**Transverse strain of AlAs (zinc blende) and the strain along [111] under uniaxial stress required for a given value**

At what strain along [111] under uniaxial stress does the transverse strain of AlAs (zinc blende) reach 0.32 %, within 0.03 %? Calculations with PBEsol in the unnamed plane-wave code are used to answer this. Only the settings -1.5, -0.75, +0.75 and +1.5 % may be used for the runs.

Starting at +0.75 %, one obtains -0.16 %.

The last value was too low, and a crystal that is stretched in one direction usually shrinks across it. Accordingly, -1.5 % is tried next and yields 0.33 %.

That result lies within the tolerance, and the search is complete.